Among 11 crystals of space group P-3m1, we are looking for one whose band gap is 6.833 eV, to within 0.200 eV. Each candidate is calculated in turn with G0W0@PBE in VASP. The structures used here come from an earlier relaxation with PBE+D3(BJ). The following table gives the known mean atomic mass for every candidate.

```
candidate  mean atomic mass (u)
HfSn2S6                   67.59
HfSb2H2O6                 47.27
Al2Se3                    58.18
Al2InN3                   35.13
CdH2O2                    29.28
NiO2                      30.23
PtSn2S6                   69.43
PtSnS4                    73.67
Mg4H2O5                   16.29
ZrMo2O8                   37.37
WMoS4                     68.01
```

For crystals of space group P-3m1, earlier results point to an opposite trend: a higher mean atomic mass mostly means a smaller band gap. That trend guides our choice. The first candidate is WMoS4, and its band gap comes out at 1.332 eV. The result is below the target. We therefore move to a lower mean atomic mass and try Mg4H2O5 (16.29 u), which gives 6.947 eV. This crystal matches the target of 6.833 eV, so the search ends after two runs.